## On the biaxial strain in the (001) plane required for a target density in PbTe (rock salt)

This section determines the biaxial strain in the (001) plane at which the density of PbTe (rock salt) reaches 8.15 g/cm³, within 0.01 g/cm³. The answer is obtained from PBEsol calculations in Quantum ESPRESSO. The available runs are restricted to the settings 0, +0.5, +1 and +1.5 %.

A first calculation at 0 % gives 8.34 g/cm³. As the current value is too high and stretching a crystal usually lowers its density, the search moves to +0.5 %. The result there is 8.26 g/cm³.

A linear estimate from the last two runs places the target near +1.19 %. The closest setting available, +1 %, yields 8.18 g/cm³. The last step moved in the right direction but not far enough. The next run, at +1.5 %, goes further and gives 8.11 g/cm³. The results for +1 % and +1.5 % enclose the target of 8.15 g/cm³, but both miss it by more than the tolerance, and no other setting lies between them. The best available result is 8.18 g/cm³, for +1 %. A linear estimate puts the target at about +1.21 %.